Here is how I found the pressure at which SbAsTe2S (R3m) has a lattice parameter c of 28.43 Å, to within 0.05 Å. All runs were done with PBE+D3(BJ) in VASP 6.6.1. I should add that I can only run the calculations at 0, 1, 2, 3 and 4 GPa and at nothing in between.

At 4 GPa, the first calculation came out at 27.39 Å. The value so far was too low, and since pressure usually shortens the lattice parameters, the next setting had to lie on the side that corrects this. I chose 2 GPa, which gave 27.80 Å.

From a linear estimate based on the last two runs, the target should lie near -1.1 GPa, so I went to the nearest available setting, 0 GPa, and got 28.45 Å. Since this lies within the tolerance, the search was complete after three runs.